Which of 12 crystals of space group P3m1 has a volume per atom of 30.28 Å³, to within 0.70 Å³? We calculate the volume per atom with PBE+D4 in VASP, one candidate at a time. We already have the mean atomic mass for all candidates. These values are listed here.

```
candidate   mean atomic mass (u)
Zn2BrCl3                   52.84
AlGa2As3                   65.20
AlIn2Sb3                  103.65
Ga2SiTe                    73.78
Ga2PN                      46.11
Ga3InSe2S2                 68.26
AlGa2P3                    43.23
AlGa2Sb3                   88.62
Cu2SbI                     93.94
AlGa2N3                    34.74
Bi6Te5Se                  164.24
Ca2BrCl3                   44.40
```

Among crystals of space group P3m1, a higher mean atomic mass has mostly gone together with a larger volume per atom in earlier results, and we use this to choose. The search begins with AlGa2P3, which gives 20.11 Å³. The result lies below the target. We therefore move to AlIn2Sb3, with a higher mean atomic mass of 103.65 u, and obtain 32.88 Å³. The linear estimate from the last two results places the target near a mean atomic mass of 91.35 u. The closest remaining candidate is Cu2SbI, at 93.94 u, which yields 25.56 Å³. It is worth recording where this search finishes. The bounds on the mean atomic mass are 93.94 u and 103.65 u, fixed by the results so far and by the guiding rule, and no untried crystal falls between them. The best we managed was 32.88 Å³, for AlIn2Sb3, after three runs in total.